BaSrRuO4 (I4mm): biaxial strain in the (001) plane for a specified density of states near the Fermi level

For BaSrRuO4 (I4mm), the biaxial strain in the (001) plane giving a density of states near the Fermi level of 0.55 states/eV per atom, within 0.01 states/eV per atom, is located through PBEsol calculations in VASP. Calculations can be set up at -1, 0, +1 and +2 % and at no other settings.

At 0 %, the result is 0.52 states/eV per atom. This is too low, and one run does not show which direction raises it. A second run at −1 % gives 0.48 states/eV per atom. A straight-line estimate gives about +0.8 %. The nearest setting, +1 %, yields 0.57 states/eV per atom. Look at 0 % and +1 %. No other setting lies between them. The target of 0.55 states/eV per atom falls between their results. But both results miss the tolerance. So the search ends with +1 % as the closest, at 0.57 states/eV per atom. Drawing a straight line between the two results gives about +0.6 %.